Target: a minimum direct gap of 1.34 eV, within 0.04 eV, among 11 crystals that contain selenium. Calculations run one candidate at a time, with PBE+D3(BJ) in GPAW. Each candidate and its mean nearest-neighbour distance, computed earlier:

```
candidate	structure	mean nearest-neighbour distance (Å)
ZrPtSe2S2	P2/m	2.497
Ga4In4Se5S3	P3m1	2.525
ZnSe	zinc blende	2.447
Mo3TeSe4S	Cm	2.502
Li2Be2SeC	P4mm	2.085
MgCdSeS	P3m1	2.504
In2Sb2Te3Se3	Cm	2.815
Bi3As3Te4Se2	P3m1	2.899
Mo4Te2Se3S3	P3m1	2.510
AsPSe3	C2/m	2.469
MgSbSe3	R-3	2.558
```

Earlier results for crystals that contain selenium show that those with a larger mean nearest-neighbour distance mostly have a smaller minimum direct gap. This guides the choice.

1. First candidate: ZrPtSe2S2, with a minimum direct gap of 0.55 eV.
2. That is below the target, so the next candidate should have a smaller mean nearest-neighbour distance: Li2Be2SeC, whose mean nearest-neighbour distance is 2.085 Å. It gives 1.85 eV.
3. The value lies above the target. A larger mean nearest-neighbour distance is called for, and ZnSe, at 2.447 Å, gives 1.34 eV.

The search ends here, with this crystal as the answer.